Using VASP with PBEsol, we calculate the work function of 13 films with (100) faces that contain oxygen one at a time, until one reaches 4.352 eV within 0.100 eV.

From earlier calculations, the mean nearest-neighbour distance of each candidate is already known. The values are listed below.

```json
[
  {"candidate": "NbCoO4(100)", "crystal structure": "C2/m", "film": "11.5 Å", "mean nearest-neighbour distance (Å)": 1.869},
  {"candidate": "HfVO4(100)", "crystal structure": "Cmmm", "film": "9.8 Å", "mean nearest-neighbour distance (Å)": 1.902},
  {"candidate": "W2SeO3(100)", "crystal structure": "–", "film": "10 Å, Se at the surface", "mean nearest-neighbour distance (Å)": 2.039},
  {"candidate": "LiNiO2(100)", "crystal structure": "C2/m", "film": "7.1 Å", "mean nearest-neighbour distance (Å)": 1.858},
  {"candidate": "Ru3W3Se2O10(100)", "crystal structure": "–", "film": "10 Å, Se at the surface", "mean nearest-neighbour distance (Å)": 1.989},
  {"candidate": "IrO2(100)", "crystal structure": "rutile", "film": "4.5 Å", "mean nearest-neighbour distance (Å)": 1.950},
  {"candidate": "Ru5Se2O8(100)", "crystal structure": "–", "film": "11 Å, Se at the surface", "mean nearest-neighbour distance (Å)": 1.984},
  {"candidate": "WSO(100)", "crystal structure": "Cmmm", "film": "10.4 Å", "mean nearest-neighbour distance (Å)": 2.076},
  {"candidate": "CrO2(100)", "crystal structure": "P4_2/mnm", "film": "4.4 Å", "mean nearest-neighbour distance (Å)": 1.780},
  {"candidate": "Mo2SO3(100)", "crystal structure": "–", "film": "9 Å, S at the surface", "mean nearest-neighbour distance (Å)": 2.000},
  {"candidate": "Sb2PClO(100)", "crystal structure": "P4/nmm", "film": "5.8 Å", "mean nearest-neighbour distance (Å)": 2.412},
  {"candidate": "CeBiS2O(100)", "crystal structure": "P4/nmm", "film": "8.0 Å", "mean nearest-neighbour distance (Å)": 2.456},
  {"candidate": "SrCuPbO3(100)", "crystal structure": "Imm2", "film": "7.0 Å", "mean nearest-neighbour distance (Å)": 2.060}
]
```

Earlier results for films with (100) faces that contain oxygen show that those with a larger mean nearest-neighbour distance mostly have a smaller work function. We use this to guide the choice of candidates.

The first candidate is CeBiS2O(100), and its work function comes out as 3.809 eV.

That lies below the target, so we look for a smaller mean nearest-neighbour distance. The choice is Sb2PClO(100), whose mean nearest-neighbour distance is 2.412 Å, and the result is 4.329 eV.

Since this falls within the tolerance, this crystal is the answer, found after two runs.